Target: a volume per atom of 27.91 Å³, within 0.60 Å³, among 14 crystals that contain copper. Each candidate is calculated in turn with SevenNet-0 in SevenNet 0.13.0. For guidance, the already known mean atomic mass of every candidate is tabulated below.

```
candidate,structure,mean atomic mass (u)
GaCuW2O8,P2,52.4
Cu2SeS,P3m1,59.5
CuSeCN,P6_3mc,42.1
Cs2CuAsCl6,Fm-3m,61.7
AlCuSe2,Pmn2_1,62.1
Co3Cu5Ru2,P-6m2,69.7
LaScCu2O4,C2/m,46.9
AlCu2Mo,F-43m,62.5
Al5Ni4Cu,P4/m,43.3
CuAuSn4Bi4,C2,157.1
In2Cu,I4/mmm,97.7
Sr2CoCuO6,P4/mmm,39.4
InCu2Sb,Pmn2_1,90.9
MgCu2SiO4,P-3m1,30.4
```

Earlier results for crystals that contain copper show that those with a higher mean atomic mass mostly have a larger volume per atom. This was used to guide the choice.

AlCuSe2 is calculated first. Its volume per atom comes out as 22.40 Å³.

Since the last value falls short of the target, a candidate with a higher mean atomic mass is chosen. InCu2Sb (90.9 u) gives 18.54 Å³.

Against the rule of thumb, InCu2Sb moved the result away from the target. Clearly the mean atomic mass is not the only factor, and the search goes on. To bring the result up, CuAuSn4Bi4 is calculated next, with a higher mean atomic mass of 157.1 u. It gives 27.97 Å³.

CuAuSn4Bi4 meets the target of 27.91 Å³ with 27.97 Å³, after three runs.